The question was which pressure gave Si (diamond) a Young's modulus of 159.7 GPa, within 0.5 GPa. It was answered with calculations using PBEsol in VASP. The set of settings at which runs could be made was restricted to 0, 2, 4, 6 and 8 GPa.

At 0 GPa, the first run gave 151.6 GPa.

The first run sat at one end of the range of settings and fell short of the target. With settings left on one side only, 2 GPa was chosen next. It gave 155.0 GPa.

A straight line through the last two runs reached the target at about 4.8 GPa. The nearest setting available was 4 GPa, which gave 157.6 GPa.

The last two runs, joined by a straight line, pointed to about 5.6 GPa. At 6 GPa, the closest available setting, the result was 159.6 GPa.

With 159.6 GPa at 6 GPa, the target was met. In total, four runs were made.